We searched for the strain along [010] under uniaxial stress that brought the maximum zone-centre phonon frequency without LO shift of GeSnO4 (Cmmm) to 785.3 cm⁻¹, within 2.0 cm⁻¹, using r2SCAN calculations performed with VASP. The grid of settings comprised -1.2, 0, +1.2 and +2.4 % only.

The first run, at 0 %, gave 808.2 cm⁻¹. A second run was needed to determine the direction, because the value was too high. At −1.2 % it gave 824.3 cm⁻¹. A linear estimate from the last two runs placed the target near +1.7 %, so the next run was made at +1.2 %, the closest available setting. It gave 795.3 cm⁻¹. A straight line through the last two runs reached the target at about +2.0 %. The nearest available setting was +2.4 %, which gave 784.9 cm⁻¹. This lay close enough to the target of 785.3 cm⁻¹, and the search stopped after four runs.